### Finding which of the crystals that contain iron reach a wanted net spin moment per atom

A net spin moment per atom of 1.592 μB, within 0.050 μB, is the target. The 8 candidates are crystals that contain iron, and each is calculated individually with LDA in PySCF. Before these calculations, all structures were relaxed with r2SCAN.

The candidates are listed below together with their density of states near the Fermi level. Each value is taken from earlier calculations.

| candidate | DOS within 0.2 eV of the Fermi level (states/eV per atom) |
|---|---|
| Sr2ZrFeO6 (Fm-3m) | 0.360 |
| Sr2HfFeO6 (Fm-3m) | 0.374 |
| Fe2CoGe (F-43m) | 0.636 |
| Fe2CoSn (F-43m) | 0.809 |
| GaFe2Co (F-43m) | 0.878 |
| Fe2CoPb (F-43m) | 0.905 |
| Fe2CoSi (F-43m) | 0.460 |
| Sr2FeSnO6 (Fm-3m) | 0.206 |

Earlier results for crystals that contain iron show that those with a higher density of states near the Fermi level mostly have a larger net spin moment per atom. This guides the choice of candidates. The first candidate is Sr2ZrFeO6. Its net spin moment per atom comes out as 0.200 μB. Since the result is too low, Fe2CoPb is chosen next for its higher density of states near the Fermi level of 0.905 states/eV per atom. It yields 1.571 μB. This value is within the tolerance. The search thus ends after two runs with this crystal.